# Which of the crystals of three elements has the wanted minimum direct gap

Using r2SCAN0 in VASP, we calculate the minimum direct gap of 12 crystals of three elements one by one until one reaches 5.9 eV, within 0.2 eV. The crystal structures were relaxed beforehand with PBEsol, a different method from the one used for the values here. The mean atomic mass of each candidate is already known and is listed in the table below.

| candidate | structure | mean atomic mass (u) |
|---|---|---|
| Si3Sb4O12 | I-43d | 40.2 |
| Cs2SnCl6 | Fm-3m | 66.4 |
| MgCdS2 | P3m1 | 50.2 |
| Ga2InAs3 | P3m1 | 79.8 |
| CaMg2Bi2 | P-3m1 | 101.3 |
| SrPbO2 | P4/mmm | 81.7 |
| HfTiO4 | P4/nbm | 48.4 |
| B4AsN3 | P-43m | 20.0 |
| LiScO2 | I4_1/amd | 21.0 |
| ScInN2 | R-3m | 46.9 |
| MgTiO3 | R-3 | 24.0 |
| ScTaO4 | Cmmm | 48.3 |

Earlier data on crystals of three elements show a tendency that helps here. Those with a higher mean atomic mass mostly have a smaller minimum direct gap, and the next candidate is chosen accordingly.

The first candidate is CaMg2Bi2, with a minimum direct gap of 2.1 eV.

That is too low, so the next candidate has a lower mean atomic mass: HfTiO4, with 48.4 u. It gives 5.9 eV.

With this result the search is complete, and this is the crystal that was looked for.